Our goal was a volume per atom of 28.856 Å³, within 0.020 Å³, for SrSe (rock salt). The question was which strain along [110] under uniaxial stress gave this, and we found out by calculation with LDA in SIESTA 5.4.2. We restricted ourselves to -2.4, -1.6, -0.8 and 0 %, because no calculations could be carried out at any other setting.

We started at -0.8 % and got 28.752 Å³.
At this point the value was too low. We knew that stretching a crystal usually gives it more volume, so we chose 0 % as the next setting, on the side that this pointed to. It gave 28.851 Å³.
That was close enough, and the search ended here.